Which of 9 crystals that contain tin has a net spin moment per atom of 0.18 μB, within 0.03 μB? The net spin moment per atom is calculated for one candidate at a time, with PBE in VASP. The table below gives the density of states near the Fermi level for each candidate. The values come from earlier calculations.

```
candidate   structure  DOS within 0.2 eV of the Fermi level (states/eV per atom)
TiSi3SnC3        P3m1                                                       0.31
CuSn3O4        P4/mmm                                                       0.33
Co3Ni3Sn2        Pmm2                                                       1.38
Co3Sn2SeS         R3m                                                       0.48
MnRh2Sn       Heusler                                                       0.48
Ga2Co3Sn2          Cm                                                       0.90
PrPtSn          P-62m                                                       1.71
ZnCoNiSn         P4mm                                                       0.52
MgCo2Sn2S2       C2/m                                                       0.48
```

Among crystals that contain tin, earlier results link density of states near the Fermi level and net spin moment per atom. A higher density of states near the Fermi level mostly means a larger net spin moment per atom. We pick candidates on that basis.

Start with Ga2Co3Sn2. The result is 0.30 μB. Too high. Next is ZnCoNiSn, whose density of states near the Fermi level is lower (0.52 states/eV per atom). The result is 0.19 μB. This is the crystal we were looking for.